Let's find a crystal among 9 crystals that contain niobium whose mean nearest-neighbour distance is 2.81 Å, within 0.03 Å. We run CP2K with PBE on one candidate at a time.

We don't have to calculate the mean atomic mass. It is already known for all candidates:

| candidate | structure | mean atomic mass (u) |
|---|---|---|
| TaNbMo2 | Heusler | 116.44 |
| NbMo | R-3m | 94.43 |
| ZrNb3Si4 | Pm | 60.29 |
| TaNbBi2 | Cm | 172.95 |
| Na2TaNbO6 | C2 | 41.58 |
| Ta3Nb3Al2 | Pmm2 | 109.44 |
| NbAlO4 | Pmn2_1 | 30.65 |
| Sr2HfNbO6 | P4/mmm | 54.26 |
| Nb3V3Ru2 | R3m | 79.21 |

We can use a trend from earlier results: among crystals that contain niobium, the mean atomic mass and the mean nearest-neighbour distance mostly rise together. So when the mean nearest-neighbour distance should be larger, we pick a candidate whose mean atomic mass is higher.

First up is Sr2HfNbO6, with a mean nearest-neighbour distance of 2.22 Å. This is below the target. The next crystal is Ta3Nb3Al2, whose mean atomic mass of 109.44 u is higher. It gives 2.64 Å. A straight line through the two latest results crosses the target at a mean atomic mass of about 131.77 u. So we pick TaNbMo2, with 116.44 u, and get 2.80 Å. That settles it: this is the crystal we were looking for, found after three runs.